### Determination of the biaxial strain in the (001) plane that yields a prescribed minimum direct gap in Si3GeO8 (Cmmm)

Calculations with PBE0@PBE in GPAW 26.7.0 are used to find the biaxial strain in the (001) plane for which Si3GeO8 (Cmmm) attains a minimum direct gap of 6.585 eV, to within 0.010 eV. The calculations were carried out on structures that had already been relaxed with PBEsol. The settings considered here are restricted to 0, +0.8, +1.6 and +2.4 %.

The search is begun at 0 %, where 6.699 eV is found.

The first calculation used the setting at one end of the range and gave a value above the target. The search was accordingly restricted to the remaining side, where +0.8 % yielded 6.591 eV. With this value, the target of 6.585 eV is met within the tolerance, so the search was ended after two runs.